The question is which of 14 crystals that contain aluminium has a band gap of 2.412 eV, within 0.200 eV. The band gap is calculated with LDA in CP2K 2026.2, one candidate at a time. The candidates and their mean nearest-neighbour distance, as known from earlier calculations, are set out below.

| candidate | mean nearest-neighbour distance (Å) |
|---|---|
| YScAl2O6 (P-3m1) | 1.899 |
| ScAlGaN3 (I4mm) | 2.015 |
| YAlBN3 (P3m1) | 1.775 |
| Sc3AlN4 (P-43m) | 1.980 |
| AlGa5As6 (Pm) | 2.433 |
| GaAlSb2 (Pmn2_1) | 2.626 |
| TiAlBi2O6 (Fm-3m) | 2.051 |
| AlBN2 (P-3m1) | 1.634 |
| AlBN2 (Pmc2_1) | 1.644 |
| InAlN2 (R-3m) | 2.126 |
| AlCo2Si2 (P-3m1) | 2.257 |
| AlSb (zinc blende) | 2.642 |
| Ga3AlN4 (Pm) | 1.906 |
| AlGaSbAs (Pm) | 2.492 |

For crystals that contain aluminium, earlier calculations indicate that the band gap is mostly smaller where the mean nearest-neighbour distance is larger. The search made use of this.

1. The initial candidate, InAlN2, has a calculated band gap of 1.840 eV.
2. The result lies below the target, and the search moves to a smaller mean nearest-neighbour distance. For Sc3AlN4 (1.980 Å) the calculation yields 2.500 eV.

This crystal is therefore the one that was sought, and the search ended there.